Which of 10 crystals of two elements has a volume per atom of 26.12 Å³, within 0.80 Å³? Candidates are calculated one at a time with PBE+rVV10 using VASP. For every candidate, the mean atomic mass is already available. The list follows.

```
candidate           mean atomic mass (u)
PbTe (rock salt)                     167
ScF3 (ReO3 type)                      25
BeTe (zinc blende)                    68
HgS (zinc blende)                    116
TaS2 (CdI2 type)                      82
TiSi2 (Fddd)                          35
GaSb (zinc blende)                    96
GaAs (zinc blende)                    72
LaTe (rock salt)                     133
HfO2 (rutile)                         70
```

The choice of candidate relies on earlier results for crystals of two elements. In those results, the volume per atom is mostly larger where the mean atomic mass is higher.

The first candidate is ScF3. Its volume per atom comes out as 16.70 Å³. The last result is too low. A higher mean atomic mass should help, so TaS2 (82 u) is calculated. It gives 19.64 Å³. This is too low. So a crystal with a higher mean atomic mass is next: HgS, with 116 u. It gives 26.47 Å³. The search is complete after three runs. This crystal meets the target.